Task: among 11 crystals of space group I-42m, find one with a transverse speed of sound of 1.37 km/s, within 0.05 km/s. The transverse speed of sound is calculated one candidate at a time with PET-OMat-S+D3(BJ) in UPET 0.3.1.

The volume per atom of every candidate is known from earlier calculations and listed below.

```
candidate,volume per atom (Å³)
B4Sb2AsP,15.005
LiGa2AgS4,20.184
Ga2CdSiAs4,23.428
Li2CdSnS4,22.023
Al2CuAgTe4,28.373
K2AlInTe4,32.297
Ga2CdSnAs4,25.560
InAgHg2Te4,34.330
TlAgHg2Te4,34.969
ScCd2CuS4,22.659
Cd4TeSeS2,28.267
```

For crystals of space group I-42m, a larger volume per atom has mostly come with a lower transverse speed of sound in earlier results, and the choice uses this.

To begin, Ga2CdSiAs4 was calculated. It gives 2.56 km/s.

To bring the value down, the next candidate has a larger volume per atom: K2AlInTe4 (32.297 Å³). It returns 1.63 km/s.

A straight line through the last two results puts the target at a volume per atom of about 34.777 Å³. Closest among those left is TlAgHg2Te4 (34.969 Å³), which gives 1.31 km/s.

Joining the last two results by a straight line points to a volume per atom of roughly 34.468 Å³. InAgHg2Te4 lies nearest with 34.330 Å³ and yields 1.39 km/s.

Done in four runs: this crystal is the one that was looked for.